The task is to find, among 11 crystals of two elements, one whose transverse speed of sound is 6.7 km/s within 0.1 km/s. Calculations use MEAM in LAMMPS, one crystal at a time. The table gives the known mean atomic mass for every candidate.

```
candidate	structure	mean atomic mass (u)
AlNi	CsCl type	42.84
Co7Ni2	P-31m	58.88
Ti3Ni5	Amm2	54.63
Ni3Pd	Cu3Au type	70.62
FeNi2	I4/mmm	57.74
MnFe6	C2/m	55.72
SiC	wurtzite	20.05
AlN	NiAs type	20.49
Co7Pt	Fm-3m	75.95
CoNi2	CdI2 type	58.77
Co3Ni2	C2/m	58.84
```

Earlier results show a pattern for crystals of two elements. Those with a higher mean atomic mass mostly have a lower transverse speed of sound, which guides the next pick.

The first candidate is Co3Ni2. Its transverse speed of sound comes out at 3.1 km/s. That is too low, so a crystal with a lower mean atomic mass is next: SiC, at 20.05 u. It gives 6.7 km/s. This crystal is the one looked for, found after two runs.